Finding the pressure that gives K2SnPbBr6 (P4/mmm) a target band gap

At which pressure does the band gap of K2SnPbBr6 (P4/mmm) reach 1.29 eV, within 0.02 eV? Calculations with LAK in VASP 6.6.1 answer this. Geometries were relaxed with PBE in a preceding step. The available settings are 0, 0.5, 1 and 2 GPa. Runs at other settings are not possible.

Starting at 2 GPa, the result is 1.07 eV.
The value from the first run, made at an end of the range, is too low. The settings left all lie on one side. The next run uses 1 GPa and yields 1.28 eV.
This is within the tolerance, so the search ends.